## Lattice parameter b of TiNb4N5 (C2/m) as a function of pressure

Question: at which pressure does the lattice parameter b of TiNb4N5 (C2/m) reach 3.074 Å, within 0.002 Å? Calculations with PET-OMat-S in UPET answer it. Only the following settings are available: 0, 3, 6 and 12 GPa.

The first run is at 0 GPa. It gives 3.083 Å.

Because pressure usually shortens the lattice parameters and the current value is too high, the next setting to try is 6 GPa. This yields 3.062 Å.

Draw a straight line through the last two results. It meets the target at roughly 2.6 GPa. Next run: 3 GPa, giving 3.073 Å.

The tolerance is met. The search stops here.